PBE calculations in CP2K locate the biaxial strain in the (001) plane that gives Cd2As3I (C2/c) an effective hole mass of 0.446 mₑ, within 0.005 mₑ. A prior PBEsol relaxation fixes the structures used here. The available runs cover 0, +1.5, +3 and +4.5 % and no settings in between.

The search begins at 0 %, which gives 0.527 mₑ.

The search opens at the extreme end of the range, and the result there is too high. That leaves settings on one side only. We run +3 % next and obtain 0.444 mₑ.

This lies within the tolerance around the target of 0.446 mₑ, so the search stops after two runs.

Interpolation places exactly 0.446 mₑ at about +2.93 %.